### Searching point defects in crystals that contain nitrogen for a target change in volume per atom

The search covers 13 point defects in crystals that contain nitrogen. The goal is a change in volume per atom of 4.07 % within 0.20 %, calculated for each candidate in turn with MACE-MPA-0 in MACE. We start from known values. The next table gives the distance to the site's neighbours of each candidate from earlier work.

| candidate | crystal structure | defect | mean distance to neighbours (Å) |
|---|---|---|---|
| Sc3GeN2 | P6_3/mmc | As-doped, cell of 36 atoms | 2.54 |
| Ga4P3N | P-43m | Si-doped, cell of 32 atoms | 2.43 |
| GaAlN2 | Cm | Si-doped, cell of 36 atoms | 1.79 |
| Zr3HfNb2N6 | P-6m2 | 16.7% Sn | 2.82 |
| Sc4AlInN6 | C2/m | 8.33% O | 2.29 |
| NbN | WC type | C-doped, −0.5% biaxial strain in the (0001) plane, cell of 54 atoms | 2.23 |
| TaNbCN | P3m1 | 11.1% O, −0.5% biaxial strain in the (0001) plane | 2.29 |
| InAlN2 | P3m1 | C-doped, cell of 36 atoms | 2.07 |
| Sc2InN3 | P-3m1 | S-doped, cell of 24 atoms | 2.45 |
| Al2GaBP3N | Amm2 | O-doped, cell of 32 atoms | 2.07 |
| YSc2InN4 | P4mm | Zr-doped, cell of 32 atoms | 2.30 |
| Ge3N4 | I-43d | Se-doped, cell of 28 atoms | 2.36 |
| TaN | WC type | As-doped, cell of 36 atoms | 2.41 |

We pick candidates with a simple rule that holds for point defects in crystals that contain nitrogen: a larger distance to the site's neighbours usually comes with a larger change in volume per atom. You start with C-doped NbN, which gives 0.11 %. Since the value falls short of the target, Zr3HfNb2N6 with 16.7% Sn comes next, with a larger distance to the site's neighbours of 2.82 Å. It gives 4.41 %. Since the value exceeds the target, S-doped Sc2InN3 comes next, with a smaller distance to the site's neighbours of 2.45 Å. It gives 4.12 %. The value is close enough to 4.07 %, so this crystal is the answer.